## Data on CoCuAg2 (Pmm2): maximum atomic spin moment versus pressure

At which pressure does the maximum atomic spin moment of CoCuAg2 (Pmm2) come to 1.568 μB, within 0.005 μB? The question was answered with PBEsol calculations carried out in VASP. Runs are available at 0, 3, 6, 9 and 12 GPa and at no other settings, which means the setting in question can only be one of these.

The initial run is made at 0 GPa and gives 1.624 μB. The first run sat at one end of the available settings, and its value came out too high. That left settings on one side only, so the search moved to 3 GPa, which gave 1.596 μB. From a straight line through the last two runs, the target should be reached at about 6.0 GPa. The next run is therefore made at 6 GPa, the nearest setting available, and gives 1.570 μB. The result is within the tolerance of the target, which concludes the search.